### A crystal with a target substitution energy among gold-doped crystals

The aim is to find which of 11 gold-doped crystals has a substitution energy of 0.589 eV, within 0.100 eV. The substitution energy is calculated for one candidate at a time, with MACE-MPA-0 in MACE 0.3.16.

The table below lists the distance to the site's neighbours for each candidate. The values come from earlier calculations.

```
candidate  crystal structure                      defect  mean distance to neighbours (Å)
Y2O3                    Ia-3  Au-doped, cell of 40 atoms                           2.3427
Mg2Pd3O8              P6_3mc  Au-doped, cell of 26 atoms                           2.1913
ZnGeN2                Pna2_1  Au-doped, cell of 32 atoms                           2.2799
Al3Co                 P4/mmm  Au-doped, cell of 32 atoms                           2.6808
Al6Co                 I4/mmm  Au-doped, cell of 35 atoms                           2.6180
Co                       hcp  Au-doped, cell of 36 atoms                           2.5759
Al5Cu                   Cmmm  Au-doped, cell of 36 atoms                           2.8448
Zr2Rh                 I4/mcm  Au-doped, cell of 24 atoms                           2.8742
Ga5Ni                 I4/mcm  Au-doped, cell of 24 atoms                           2.7512
HfNi2            cubic Laves  Au-doped, cell of 24 atoms                           2.5580
SrCu2As2              I4/mmm  Au-doped, cell of 25 atoms                           2.6355
```

The choice of candidates rests on earlier results for gold-doped crystals. In these, the substitution energy is mostly lower where the distance to the site's neighbours is larger.

1. The first calculation is for Au-doped Mg2Pd3O8. It yields a substitution energy of 1.786 eV.
2. Since the result lies above the target, a crystal with a larger distance to the site's neighbours is taken next: Au-doped Y2O3, at 2.3427 Å, which gives 10.013 eV.
3. The result for Au-doped Y2O3 runs against the expected trend. Thus the distance to the site's neighbours is not the only factor. Since the result is too high, Au-doped Zr2Rh is chosen next for its larger distance to the site's neighbours of 2.8742 Å. It yields 0.613 eV.

This crystal is therefore the one that was sought.